**A target defect formation energy among lithium vacancies**

Among 11 lithium vacancies, I looked for one with a defect formation energy of 1.64 eV, give or take 0.10 eV. Each candidate was calculated separately with PBE in GPAW. The table below lists the outward shift of the neighbours of each candidate, as known from earlier calculations.

| candidate | crystal structure | defect | mean outward shift of neighbours (Å) |
|---|---|---|---|
| LiBeAs | P4/nmm | Li vacancy, cell of 47 atoms | -0.01 |
| Li2ZnSi3 | P3m1 | Li vacancy (10-fold site), cell of 23 atoms | -0.04 |
| Na3LiI4 | P-43m | Li vacancy, cell of 31 atoms | 0.06 |
| LiPt | WC type | Li vacancy, cell of 35 atoms | -0.04 |
| LiZn3 | P6_3/mmc | Li vacancy, cell of 23 atoms | -0.05 |
| Li3Bi | Fm-3m | Li vacancy (next to 4 Bi and 4 Li), cell of 31 atoms | -0.39 |
| Li5PCl2 | P2/m | Li vacancy (site 3 of 5), cell of 31 atoms | -0.15 |
| Li4ZnCd3As4 | P-43m | Li vacancy (4-fold site), cell of 23 atoms | 0.01 |
| Li2BrCl | R-3m | Li vacancy, cell of 27 atoms | 0.09 |
| Li2ReCl6 | – | Li vacancy, sheet, cell of 35 atoms | 0.05 |
| LiGaS2 | R3m | Li vacancy, cell of 27 atoms | -0.16 |

What helps here is that, in earlier results for lithium vacancies, a larger outward shift of the neighbours has mostly come with a higher defect formation energy. So the outward shift of the neighbours can guide which one to check.

The first candidate is the Li vacancy in LiZn3, and its defect formation energy comes out at 0.45 eV. That's below the target. Next is the Li vacancy in Na3LiI4, whose outward shift of the neighbours is larger at 0.06 Å, and it gives 3.68 eV. A straight-line fit to the last two points suggests an outward shift of the neighbours of about -0.01 Å. That makes the Li vacancy in LiBeAs (-0.01 Å) the best remaining pick, and it comes out at 1.38 eV. The linear estimate from the last two results is an outward shift of the neighbours of about 0.00 Å. The Li vacancy in Li4ZnCd3As4 comes closest among those left, with 0.01 Å, and gives 1.57 eV. This crystal fits 1.64 eV, which means the search is over after four runs.